Searching among crystals of space group I4mm for a chosen minimum direct gap

Calculations with PBE in GPAW are made one candidate at a time, to find which of 12 crystals of space group I4mm has a minimum direct gap of 3.5 eV, within 0.1 eV. Each candidate's volume per atom has been calculated before, and the values are listed below.

```
candidate,volume per atom (Å³)
MgTi2PbO6,13.73
BaLaAlO4,13.93
SrLaAlO4,13.00
TaVO5,17.44
CaTi2PbO6,13.42
CaLaAlO4,12.40
LaYCdO4,15.38
BaTi2PbO6,14.19
BaLaInO4,16.39
HfWO5,19.67
SrTi2PbO6,12.92
ZnSnO2,16.49
```

For crystals of space group I4mm, earlier calculations suggest that the minimum direct gap is mostly smaller when the volume per atom is larger. The choice of candidates follows that trend.

1. The search starts with BaTi2PbO6, which gives 2.2 eV.
2. Below the target, then. Next in line is SrTi2PbO6, chosen for its smaller volume per atom of 12.92 Å³, and it gives 2.1 eV.
3. The rule of thumb fails for SrTi2PbO6, whose result moves away from the target. Something besides volume per atom matters, so more candidates follow. Since the value is below the target, CaLaAlO4 follows, its volume per atom of 12.40 Å³ being smaller. It returns 3.5 eV.

This is the crystal the search was looking for, found after three runs.